### Target mean nearest-neighbour distance of Zr2HfCN2 (Immm): scan over thickness of a film with (001) faces

This search looked for the thickness of a film with (001) faces at which Zr2HfCN2 (Immm) had a mean nearest-neighbour distance of 2.229 Å, within 0.001 Å. All runs used SevenNet-l3i5 in SevenNet 0.13.0. The available settings were 4.9, 9.8, 14.7 and 19.6 Å, and no runs were made at other values.

At 4.9 Å, the first calculation gave 2.227 Å. The first result, obtained at the end of the available range, was too low. Only one direction was left to search, and 9.8 Å was tried next. It gave 2.229 Å. This was within the tolerance, and the search ended there.